## Pressure required for a specified lattice parameter c in Co2Sn3Pb (Fmm2)

For Co2Sn3Pb (Fmm2), the pressure is varied until the lattice parameter c equals 8.9243 Å within 0.0090 Å. Each run is an r2SCAN+SOC calculation in the unnamed code. The set of permitted settings is 0, 2, 4, 6 and 8 GPa. Runs outside this set are not possible.

A first calculation at 0 GPa returns 8.9724 Å.

The current value is too high. Since pressure usually shortens the lattice parameters, the next run uses 4 GPa. It gives 8.8804 Å.

The last two runs, joined by a straight line, give an estimate of about 2.1 GPa. The next run is at 2 GPa, the nearest setting available, and gives 8.9245 Å.

The result meets the target of 8.9243 Å within tolerance. The search ends after three runs.